Runs with PBE in Quantum ESPRESSO are to find the biaxial strain in the (001) plane at which the strain normal to the plane of Si4SnC5 (I-4m2) is 1.084 %, within 0.100 %. The settings are limited to -1.5, -0.75, +0.75 and +1.5 %.

The first setting, +1.5 %, gives -1.092 %. The result so far is too low, and a crystal that is stretched in a plane usually gets thinner across it. -0.75 % is therefore next and gives 0.532 %. A straight line through the last two results points to about -1.51 %. -1.5 % is the nearest setting and gives 1.056 %. This lies within tolerance. No further runs are needed.